**AlGaIn4Se3S3 (Cm): setting the band gap by way of the biaxial strain in the (001) plane**

The question here is at which biaxial strain in the (001) plane the band gap of AlGaIn4Se3S3 (Cm) reaches 1.01 eV, within 0.02 eV, and we answer it with PBE+D3(BJ) calculations in GPAW. Now, runs can be done at -2, -1, 0, +1 and +2 %, but not at any other setting.

Our opening run at 0 % yields 1.33 eV. That's above the target. Since one run can't tell us the direction, we add a run at -1 %, which gives 1.44 eV.

The linear estimate from the last two runs is about +2.9 %. We take +2 %, as close as we can get, which gives 1.01 eV. That is close enough, and with three runs made the search is finished.